Using the unnamed code and PBE, we search for the strain along [111] under uniaxial stress at which YRh3C (Pm-3m) reaches a maximum zone-centre phonon frequency without LO shift of 326.16 cm⁻¹ within 0.40 cm⁻¹. Calculations are available only at the following settings: -1.5, 0, +1.5 and +3 %.

At 0 %, the first result is 327.15 cm⁻¹. The value is too high, but one result does not show the direction. A second run at +3 % gives 322.85 cm⁻¹. The results at 0 % and +3 % bracket the target. At +1.5 %, in between, we obtain 326.22 cm⁻¹. With this result inside the tolerance, the search ends after three runs.